Here the question is which of 12 films with (11-20) faces gives an ionisation energy of 5.21 eV. A deviation of 0.05 eV is allowed. The ionisation energy is calculated candidate by candidate, using LDA in PySCF 2.15.1. A separate method was used for the structures. They were relaxed with PBE first. Each candidate's band gap comes from an earlier calculation. The table gathers these values.

```json
[
  {"candidate": "Pb2TeS(11-20)", "crystal structure": "R-3m", "film": "8.9 Å", "band gap (eV)": 1.10},
  {"candidate": "Al2InP3(11-20)", "crystal structure": "P3m1", "film": "4.0 Å", "band gap (eV)": 2.12},
  {"candidate": "SiC2(11-20)", "crystal structure": "P3m1", "film": "5.9 Å", "band gap (eV)": 0.35},
  {"candidate": "SnC(11-20)", "crystal structure": "P3m1", "film": "3.6 Å", "band gap (eV)": 0.36},
  {"candidate": "Al5AsP4(11-20)", "crystal structure": "R3m", "film": "3.9 Å", "band gap (eV)": 2.19},
  {"candidate": "GeSn4Te4Se(11-20)", "crystal structure": "R3m", "film": "8.8 Å", "band gap (eV)": 0.65},
  {"candidate": "SnPb2Se2S(11-20)", "crystal structure": "P3m1", "film": "6.5 Å", "band gap (eV)": 0.48},
  {"candidate": "InBP2(11-20)", "crystal structure": "P3m1", "film": "3.7 Å", "band gap (eV)": 0.84},
  {"candidate": "CdSnTe2(11-20)", "crystal structure": "R-3m", "film": "4.4 Å", "band gap (eV)": 0.77},
  {"candidate": "AlInAs2(11-20)", "crystal structure": "R3m", "film": "8.4 Å", "band gap (eV)": 1.17},
  {"candidate": "InSb(11-20)", "crystal structure": "wurtzite", "film": "4.7 Å", "band gap (eV)": 1.36},
  {"candidate": "SnPbSeS(11-20)", "crystal structure": "R3m", "film": "6.4 Å", "band gap (eV)": 0.45}
]
```

Earlier results cover films with (11-20) faces. In them, the ionisation energy is mostly higher where the band gap is larger. This helps decide which candidate to try.

The first candidate is Al2InP3(11-20). Its ionisation energy comes out at 6.06 eV. This lies above the target. A smaller band gap should help. Pb2TeS(11-20) is taken next, with a band gap of 1.10 eV. The result is 5.02 eV. Use a straight line through the two latest results. It suggests a band gap of about 1.29 eV. The nearest candidate left is InSb(11-20), at 1.36 eV. It gives 5.19 eV. That is close enough to 5.21 eV. So this crystal is the answer. It took three runs.